The question here is which of 12 crystals that contain cadmium has a density of 4.872 g/cm³, within 0.100 g/cm³. The density is calculated with PET-MAD-S 1.6 in UPET 0.3.1, one candidate at a time. Below, each candidate is listed with its mean atomic mass, which was known beforehand.

| candidate | mean atomic mass (u) |
|---|---|
| Cd2Hg4Te3S3 (P3m1) | 126 |
| ZnCd3TeSe2S (Pm) | 90 |
| Cd3HgSe4 (P-43m) | 107 |
| RbCdH2I3O (Cc) | 75 |
| Zn2CdS3 (P3m1) | 57 |
| CdSnBi2 (I-42d) | 162 |
| ZnCdSi2As4 (I-4) | 67 |
| ScCd2 (cubic Laves) | 90 |
| Mg2BeCd4Se7 (R3m) | 76 |
| Cd3SeS2 (P3m1) | 80 |
| ZnCdO2 (R3m) | 52 |
| Cd3HgTe3Se (R3m) | 125 |

The choice was guided by earlier results for crystals that contain cadmium, where those with a higher mean atomic mass mostly had a higher density.

I started with CdSnBi2, which gave 7.055 g/cm³. Since the result is above the target, I moved to a lower mean atomic mass and took ZnCd3TeSe2S (90 u), which gave 5.399 g/cm³. A linear estimate from the last two results points to a mean atomic mass of about 67 u. I took ZnCdSi2As4, the nearest of those left with 67 u, and got 4.874 g/cm³. Since that is close enough to 4.872 g/cm³, this crystal is the one the search was meant to find, and the search ends after three runs.